Screening of crystals of space group P-1 that contain oxygen for a wanted transverse speed of sound

A transverse speed of sound of 2.83 km/s, to within 0.07 km/s, is the aim of a search among 12 crystals of space group P-1 that contain oxygen. Candidates are calculated one at a time with SevenNet-l3i5 in SevenNet.

The candidates are listed below together with their volume per atom, taken from earlier calculations.

| candidate | volume per atom (Å³) |
|---|---|
| ZrHfGe2O8 | 11.30 |
| Gd4LuSc3O12 | 13.08 |
| V2ZnP4O14 | 12.28 |
| Hf2SiSnO8 | 11.39 |
| ZrHf3O8 | 11.39 |
| Sr3Cu2PbO6 | 15.03 |
| HfSi2SnO8 | 10.15 |
| La2MnSiO6 | 12.00 |
| Gd4Lu3ScO12 | 13.63 |
| NaSb3H2O9 | 13.80 |
| Zr7P4O8 | 16.29 |
| ScTaO4 | 11.23 |

Earlier results for crystals of space group P-1 that contain oxygen show that a larger volume per atom mostly goes with a lower transverse speed of sound. This is used to guide the choice.

The search starts with NaSb3H2O9, giving 1.96 km/s. Too low a value is obtained, so the search moves to a smaller volume per atom. For Hf2SiSnO8, with 11.39 Å³, the result is 3.67 km/s. A straight line through the last two results places the target at a volume per atom of about 12.57 Å³. Of the remaining candidates, V2ZnP4O14 comes nearest (12.28 Å³) and gives 2.86 km/s. The crystal sought is thus found after three runs.